The task: find the biaxial strain in the (001) plane at which the density of La2MgO4 (I4/mmm) comes to 6.124 g/cm³, within 0.010 g/cm³. The runs use PBE in SIESTA 5.4.2. Each run must use one of the listed settings. These are -0.8, 0, +0.8 and +1.6 %.

The first run, at 0 %, gives 6.261 g/cm³. Here the result is too high. It is known that stretching a crystal usually lowers its density. Following this, we try +0.8 %. It yields 6.190 g/cm³.

By a straight line through the last two points, the target lies at about +1.54 %. The run at +1.6 %, the nearest setting, gives 6.125 g/cm³. This is within the tolerance. The search ends.